# Search among crystals of four elements for a given effective electron mass

This search looks for an effective electron mass of 0.264 mₑ, within 0.020 mₑ, among 10 crystals of four elements. Each candidate is calculated in turn, using PBE+D3 in CP2K. Before these calculations, all structures had been relaxed with PBEsol. Earlier calculations provide the band gap for all candidates, as listed here.

| candidate | band gap (eV) |
|---|---|
| AlGaIn2S6 (P-6m2) | 0.38 |
| BaSrLi2Br6 (P4/mmm) | 3.30 |
| AlGaB2N4 (Cm) | 3.98 |
| Zn2Cd2TeSe3 (Cm) | 0.38 |
| Zn2SiGeN4 (Pc) | 2.77 |
| MgZn2Cd2O5 (Cm) | 0.48 |
| BaLiGaP2 (I-4m2) | 0.39 |
| LaAl2BiO6 (R3) | 3.01 |
| La4Al3GaO12 (R-3) | 4.20 |
| Mg4Si3GeN8 (P1) | 3.78 |

The search relies on a rule for crystals of four elements. From earlier results, those with a larger band gap mostly show a larger effective electron mass.

1. First we calculate BaSrLi2Br6. The effective electron mass is 0.300 mₑ.
2. This is too high. So a crystal with a smaller band gap is next: Zn2SiGeN4, with 2.77 eV. It gives 0.265 mₑ.

This crystal meets the target of 0.264 mₑ. The search ends here.